# Which of the films that contain arsenic has the wanted ionisation energy

We want a crystal with an ionisation energy of 5.21 eV, to within 0.02 eV, from a list of 11 films that contain arsenic. The calculations, with PBEsol in VASP, go one candidate at a time.

The starting point is the band gap of each candidate, which earlier calculations have already supplied:

| candidate | crystal structure | film | band gap (eV) |
|---|---|---|---|
| AlBAsN(11-20) | R3m | 6.5 Å | 1.10 |
| Ga3AsP2(010) | Imm2 | 17.5 Å | 0.79 |
| GaIn2As2P(11-20) | P3m1 | 8.3 Å | 1.08 |
| SrZn2SbAs(11-20) | P3m1 | 6.5 Å | 0.59 |
| Al3In2AsP4(11-20) | R3m | 8.0 Å | 1.30 |
| Ga5As2P3(100) | C2 | 8.7 Å | 0.90 |
| Ga3In2As4P(11-20) | R3m | 8.2 Å | 1.03 |
| In2AsN(110) | – | 9 Å, N at the surface | 0.17 |
| In5As3N2(11-20) | R3m | 5.9 Å | 0.33 |
| AlIn2Sb2As(11-20) | P3m1 | 8.8 Å | 0.83 |
| Al3Sb2As(11-20) | P3m1 | 8.5 Å | 0.73 |

The choice of candidates is guided by what earlier results show for films that contain arsenic: a larger band gap usually comes with a higher ionisation energy.

1. For SrZn2SbAs(11-20), tried first, the ionisation energy is 3.85 eV.
2. Too low, so we move to a larger band gap. The choice is Al3In2AsP4(11-20), whose band gap is 1.30 eV, and its result is 5.51 eV.
3. Following a straight line through the latest pair of results gives a band gap of about 1.17 eV. At 1.10 eV, AlBAsN(11-20) is the closest candidate left, and it gives 4.97 eV.

So the search ends without finding the crystal it was looking for. Taken together, the earlier results and the search rule narrow the band gap down to between 1.10 eV and 1.30 eV, a window that none of the remaining candidates enters. The nearest approach to the target of 5.21 eV was made by AlBAsN(11-20), with 4.97 eV.